The search covers 17 crystals that contain indium, with the goal of a transverse speed of sound of 2.17 km/s within 0.09 km/s. One candidate at a time is calculated with MACE-MPA-0, run in MACE 0.3.16. The table below gives the mean nearest-neighbour distance of each candidate, taken from earlier calculations.

```json
[
  {"candidate": "AlGa2InS6 (Cm)", "mean nearest-neighbour distance (Å)": 2.38},
  {"candidate": "AlGaIn2N4 (P-42m)", "mean nearest-neighbour distance (Å)": 1.99},
  {"candidate": "AlIn2N3 (P-3m1)", "mean nearest-neighbour distance (Å)": 2.24},
  {"candidate": "Na2CrInO4 (C2/m)", "mean nearest-neighbour distance (Å)": 2.17},
  {"candidate": "LiInTe2 (P3m1)", "mean nearest-neighbour distance (Å)": 2.75},
  {"candidate": "Na5InSe2S2 (P2_1)", "mean nearest-neighbour distance (Å)": 2.70},
  {"candidate": "Ga3In5N8 (P-4)", "mean nearest-neighbour distance (Å)": 2.04},
  {"candidate": "GaIn3Sb4 (Pmm2)", "mean nearest-neighbour distance (Å)": 2.78},
  {"candidate": "In3AsP2 (Imm2)", "mean nearest-neighbour distance (Å)": 2.60},
  {"candidate": "In3Ni2Ag (Cmmm)", "mean nearest-neighbour distance (Å)": 2.69},
  {"candidate": "In3B2As3P2 (R3m)", "mean nearest-neighbour distance (Å)": 2.30},
  {"candidate": "Al3Ga2InAs6 (P31m)", "mean nearest-neighbour distance (Å)": 2.50},
  {"candidate": "In3Au2 (P-3m1)", "mean nearest-neighbour distance (Å)": 2.87},
  {"candidate": "LaInRh2Sb (I4mm)", "mean nearest-neighbour distance (Å)": 2.76},
  {"candidate": "AlInS3 (R3c)", "mean nearest-neighbour distance (Å)": 2.43},
  {"candidate": "VInSe4 (P2_1/c)", "mean nearest-neighbour distance (Å)": 2.57},
  {"candidate": "Zn2Al3InO8 (R-3m)", "mean nearest-neighbour distance (Å)": 1.97}
]
```

In earlier results for crystals that contain indium, candidates with a larger mean nearest-neighbour distance have mostly had a lower transverse speed of sound. This is used here to narrow the choice.

1. The search starts with AlInS3. Its calculated transverse speed of sound is 2.82 km/s.
2. The value is above the target. The next candidate therefore has a larger mean nearest-neighbour distance: In3Ni2Ag, at 2.69 Å, gives 2.11 km/s.

The result falls within the tolerance, so this crystal is the one sought, found after two runs.